My question here is simple: what biaxial strain in the (0001) plane brings the volume per atom of AlBN2 (P3m1) to 9.01 Å³, give or take 0.03 Å³? To find out, I ran PBE calculations in GPAW. I could only run the calculations at 0, +1.5, +3 and +4.5 %, so the answer has to come from those settings.

At 0 %, the result is 8.38 Å³.

So far the value was too low. It is well established that stretching a crystal usually gives it more volume, so the next setting to try was +3 %, and it gave 8.80 Å³.

Drawing a straight line through the last two results, I expect the target near +4.5 %. I ran the closest available setting, +4.5 %, and got 9.00 Å³.

This is within the tolerance, so the search is over.